## A search among crystals that contain antimony for a chosen volume per atom

We looked for a crystal with a volume per atom of 16.75 Å³, within 0.60 Å³, among 13 crystals that contain antimony. Each candidate was calculated in turn with PBEsol in VASP.

Before the search, the mean atomic mass of every candidate was available. These values are listed in the table that follows.

```
candidate       structure  mean atomic mass (u)
SrHfSb2Se2           P4mm                111.26
In12Bi2SbAs3P6         P1                 97.01
LiZnSb             P6_3mc                 64.69
GaIn4Sb4As           Imm2                109.10
MoSbN              P4/nmm                 77.24
CaZn2BiSb            Pmmm                100.32
Al5B2Sb2As5           R3m                 55.33
Ga2SbCl              R-3m                 74.16
CrSbO4               Cmcm                 39.63
AlGa3SbPN2             Cm                 52.11
Ga2InSb3           P6_3mc                103.26
Ta3NbRu4Sb4         P-43m                127.26
Ga3BiSbP               Cm                 95.15
```

Among crystals that contain antimony, a higher mean atomic mass had mostly gone with a larger volume per atom in earlier results. The choice of candidates followed this trend.

1. Starting with Ta3NbRu4Sb4, the calculation gave 19.13 Å³.
2. Too high a value led to SrHfSb2Se2, whose mean atomic mass of 111.26 u was lower. The calculation gave 25.02 Å³.
3. For SrHfSb2Se2, the value moved away from the target rather than toward it. This showed that the mean atomic mass did not decide everything, and the search was continued. Since the result was too high, the search moved to Ga2SbCl, a crystal with a lower mean atomic mass of 74.16 u. Its value was 24.04 Å³.
4. The result exceeded the target, and a candidate with a lower mean atomic mass was chosen, CrSbO4 at 39.63 u. This gave 12.02 Å³.
5. A straight line through the last two results put the target at a mean atomic mass of about 53.22 u. Of the candidates left, AlGa3SbPN2 came nearest, at 52.11 u, and it gave 17.25 Å³.

With this, the crystal in question had been found, and the search concluded.